### Screening crystals that contain gallium for a chosen band gap

In this section I try to find which of 15 crystals that contain gallium has a band gap of 0.768 eV to within 0.080 eV, calculating the band gap of one candidate after another with RPBE in Elk. For the structures, I used geometries that had been relaxed earlier with PBE. For each candidate, the mean atomic mass is already known, as shown in the table below.

| candidate | structure | mean atomic mass (u) |
|---|---|---|
| GaAgTeSe | P4/mmm | 96 |
| YGaN2 | P-4m2 | 47 |
| Ga2AsP | P3m1 | 61 |
| GaAs | zinc blende | 72 |
| Ga4As3P | P-43m | 67 |
| ScGaN2 | P-4m2 | 36 |
| GaInAs2 | P3m1 | 84 |
| Ga4AsP3 | P-43m | 56 |
| Ga2InP3 | P3m1 | 58 |
| GaInSbP | P3m1 | 84 |
| AlGaBi2 | P-4m2 | 129 |
| GaInAs2 | R3m | 84 |
| GaAlN2 | P-4m2 | 31 |
| GaInTeSe | P4/mmm | 98 |
| GaSbN2 | P-4m2 | 55 |

Among crystals that contain gallium, previous results suggest that when the mean atomic mass is higher, the band gap is mostly smaller, so this relation was used to select candidates.

Starting with GaInTeSe, the band gap comes out as 0.000 eV.

This is too low, so the next candidate should have a lower mean atomic mass: GaAs, with a mean atomic mass of 72 u, which gives 0.274 eV.

Because the last result is too low, Ga4AsP3 was taken next, as its mean atomic mass of 56 u is lower, and the calculation gives 1.284 eV.

As this is too high, a crystal with a higher mean atomic mass was needed, so Ga4As3P (mean atomic mass of 67 u) came next and gave 0.607 eV.

From a linear estimate based on the last two results, the target lies at a mean atomic mass of about 64 u. I therefore chose Ga2AsP, the nearest remaining candidate with 61 u, which gives 0.819 eV.

This value is sufficiently close to the target, so this crystal is the one the search was aiming for.